# Pressure as a control on the band gap of GaInN2 (P6_3mc)

This exercise finds the pressure giving GaInN2 (P6_3mc) a band gap of 1.456 eV, within 0.010 eV. All runs are HSE06@PBE calculations in GPAW. All structures had been relaxed beforehand with PBEsol. Only the settings 0, 2, 4, 6 and 8 GPa are available for runs.

Starting at 0 GPa gives 1.271 eV. The first result, taken at an end of the range, was too low. This leaves only one direction open. Running with 4 GPa gives 1.394 eV. The linear estimate from the last two runs is about 6.0 GPa. We use the closest setting, 6 GPa, and get 1.449 eV. The deviation from the target of 1.456 eV is within the tolerance, so no further runs are needed.